Screening crystals that contain arsenic by minimum direct gap

Which of 14 crystals that contain arsenic reaches a minimum direct gap of 1.8 eV, within 0.1 eV? We answer this with r2SCAN in GPAW, calculating one candidate at a time.

The table below shows the formation energy of each candidate, as found in earlier calculations.

```
candidate	structure	formation energy (eV/atom)
BaSrCd4As4	P-3m1	-0.788
Mg3As2	Pn-3m	-0.619
In6As5P	Pm	-0.394
AlGaIn4As6	Cm	-0.430
Al5SbAs5P	Cm	-0.425
Al2In4B2Sb3As5	C2	-0.114
AlIn7As8	Pmm2	-0.420
InBSbAs	P3m1	0.128
BSi2As	I-42d	-0.091
MgSiAs2O8	Amm2	-1.750
Al4SbAsP2	P-42m	-0.551
In5AsP4	Cm	-0.387
Sc4AsN3	Cm	-1.632
AlIn5As4P2	Pmm2	-0.429
```

This trend holds for crystals that contain arsenic in earlier results: as the formation energy gets higher, the minimum direct gap mostly gets smaller. It guides which candidate comes next.

The search begins with Al4SbAsP2, which gives 0.9 eV. The result falls short of the target. We pick BaSrCd4As4, with a lower formation energy of -0.788 eV/atom, and obtain 0.6 eV. With BaSrCd4As4, the value moves away from the target, which shows that the formation energy is not the only factor at work. To raise the value, the next candidate is Sc4AsN3, with a lower formation energy of -1.632 eV/atom. It gives 1.8 eV. This crystal reaches the target of 1.8 eV within the tolerance, and the search stops.